Using HSE06+D3 in VASP 6.6.1, I searched for the pressure at which the calculated lattice parameter b of H4C8N (P-1) equals 8.2684 Å to within 0.0200 Å. Calculations can be carried out only at the following settings: 0, 0.5, 1, 1.5 and 2 GPa.

The first run, at 0 GPa, gave 8.3762 Å. The value obtained so far was too high. Since pressure usually shortens the lattice parameters, I chose 1 GPa as the next setting, which gave 8.1735 Å. The last two runs, joined by a straight line, point to about 0.53 GPa. At 0.5 GPa, the closest available setting, I obtained 8.2592 Å. This is close enough to 8.2684 Å to fall within the tolerance, so no further runs were needed.